To find the pressure at which AuSn (NiAs type) attains a volume per atom of 21.62 Å³, within 0.04 Å³, we performed a series of PBEsol calculations with Quantum ESPRESSO. Since runs are possible only at 0, 1, 2 and 4 GPa, the answer is restricted to these values.

Starting at 1 GPa, we obtain 22.26 Å³. It is known that pressure lowers the volume per atom. As the current result was too high, this pointed to 2 GPa as the next setting, and the run there gave 22.04 Å³. The straight line defined by the last two results crosses the target at approximately 3.9 GPa, so the next run was made at 4 GPa, the nearest available setting. It yields 21.63 Å³. The result is thus within the tolerance, and the search concluded after three runs in total.

The runs described above are summarized in the following table in the sequence in which they were made.

| pressure (GPa) | volume per atom (Å³) |
|---|---|
| 1 | 22.26 |
| 2 | 22.04 |
| 4 | 21.63 |